Runs with r2SCAN in VASP 6.6.1 were made to find the thickness of a film with (110) faces at which GaP (zinc blende) had an ionisation energy of 5.544 eV, within 0.003 eV. The set of settings at which runs could be made was restricted to 5.8, 9.7, 13.6 and 17.5 Å.

The first run, at 5.8 Å, gave 5.648 eV.

A value that was too high came from the first run, which had used the setting at the end of the range. The search therefore continued with 13.6 Å on the only side left, and this run gave 5.545 eV.

This value was accepted as within the tolerance, which ended the search.